### Screening crystals that contain hafnium by formation energy

We look for a formation energy of −2.5548 eV/atom, within 0.1000 eV/atom, among 14 crystals that contain hafnium. One crystal is calculated at a time. The method is r2SCAN, and the program is the unnamed code. Previously calculated values of the mean nearest-neighbour distance are shown below. Each row is one candidate.

| candidate | structure | mean nearest-neighbour distance (Å) |
|---|---|---|
| HfAlPd6 | P4/mmm | 2.744 |
| NaLaHf2O6 | P4/mmm | 2.200 |
| HfTiNi2Sn2 | Pmn2_1 | 2.556 |
| HfNb2WN4 | P-6m2 | 2.184 |
| ZrHfTi4N6 | C2/m | 2.156 |
| ZrHf3O8 | P2/m | 2.088 |
| Ba2Sr2HfTi2NbO12 | P-4m2 | 2.150 |
| HfTa3CN3 | Pm-3m | 2.221 |
| HfCo3 | R-3m | 2.500 |
| Ca2ZrHfO6 | Fm-3m | 2.214 |
| Hf2PC | R3m | 2.252 |
| HfTaV2Ge2 | P4mm | 2.606 |
| Hf2Al3Ni | R-3m | 2.681 |
| HfVSn2O8 | Immm | 1.993 |

The choice of candidate relies on earlier results for crystals that contain hafnium. In those results, the formation energy is mostly higher where the mean nearest-neighbour distance is larger.

The first candidate is Hf2PC. Its formation energy comes out as −0.6344 eV/atom. The value exceeds the target. The search moves to a smaller mean nearest-neighbour distance. HfVSn2O8 has 1.993 Å and gives −2.4865 eV/atom. The result is within the tolerance of the target. This crystal is the answer, found after two runs.